# Picking one of the crystals that contain tantalum by its maximum zone-centre phonon frequency without LO shift

Which of 8 crystals that contain tantalum has a maximum zone-centre phonon frequency without LO shift of 592 cm⁻¹, within 20 cm⁻¹? To find out, I calculated the maximum zone-centre phonon frequency without LO shift for one candidate at a time. I used PBE in the unnamed code. The next table shows one value per candidate. It is the volume per atom, taken from earlier calculations.

\begin{tabular}{lrr}
\hline
candidate & structure & volume per atom (Å³) \\
\hline
YTiTa2O8 & C2 & 11.67 \\
K2TaVO6 & P4/mmm & 12.21 \\
TaBC2 & R3m & 10.51 \\
TaAg2AsO6 & R-3 & 11.32 \\
ZrTaN2 & P-3m1 & 11.70 \\
Ta2InMo & Heusler & 18.23 \\
TaRh3 & Cu3Au type & 14.74 \\
Sr2HfTaO6 & P4/mmm & 13.84 \\
\hline
\end{tabular}

Among crystals that contain tantalum, a larger volume per atom mostly goes with a lower maximum zone-centre phonon frequency without LO shift. This is known from earlier results. It helps us choose the next candidate. First, YTiTa2O8 is calculated. The result is 776 cm⁻¹. The value lies above the target. A crystal with a larger volume per atom is therefore next. This is Sr2HfTaO6, at 13.84 Å³. The result is 757 cm⁻¹. This is too high. The next choice is TaRh3, which has a larger volume per atom of 14.74 Å³. Its result is 218 cm⁻¹. After three runs, no matching crystal was found. The search rule and the earlier results set the expected volume per atom between 13.84 Å³ and 14.74 Å³. However, no untried candidate has a volume per atom in this interval. The nearest result belongs to Sr2HfTaO6, with a value of 757 cm⁻¹.